The question here is which of 8 crystals of space group Cm has a band gap of 0.302 eV, within 0.030 eV. We calculate the band gap one candidate at a time with PBE+D4 in CP2K 2026.2. The crystal structures were relaxed beforehand with PBE+D3(BJ), and these calculations start from those structures. For every candidate we already know the mean atomic mass, listed below.

\begin{tabular}{lr}
\hline
candidate & mean atomic mass (u) \\
\hline
In4TeSe2S & 97.1 \\
HgPBr & 103.8 \\
Si2AsP & 40.5 \\
La2C2IBr & 84.8 \\
GaIn3Se4 & 91.3 \\
As4Se3S3 & 63.3 \\
In3Se2S & 89.1 \\
BiSb3Te6 & 134.0 \\
\hline
\end{tabular}

Earlier results for crystals of space group Cm show that those with a higher mean atomic mass mostly have a smaller band gap, and we use this to guide the choice.

We begin with In3Se2S. The calculation gives 0.415 eV. The result exceeds the target. The next choice, In4TeSe2S, has a higher mean atomic mass of 97.1 u and gives 0.212 eV. A straight line through the two latest results crosses the target at a mean atomic mass of about 93.6 u. So we pick GaIn3Se4, with 91.3 u, and get 0.320 eV. This is the one, so we stop the search here.